Search over biaxial strain in the (001) plane for a given mean nearest-neighbour distance of Nb6C5 (C2/m)

Which biaxial strain in the (001) plane brings the mean nearest-neighbour distance of Nb6C5 (C2/m) to 2.1305 Å, within 0.0008 Å? Calculations with PBEsol, done in GPAW, settle this. The available settings are -2.4, -1.2, 0, +1.2 and +2.4 %. No other setting can be run.

The search starts at 0 %. The result is 2.1320 Å.
Result so far: too high. From physics, stretching a crystal usually moves its atoms apart. The search therefore continues with -1.2 %, which gives 2.1280 Å.
Between -1.2 % and 0 % there is no further setting. The target 2.1305 Å lies between their results. Neither is within the tolerance. We report 0 % as the closest, with 2.1320 Å. A straight line through the two results gives about -0.5 %.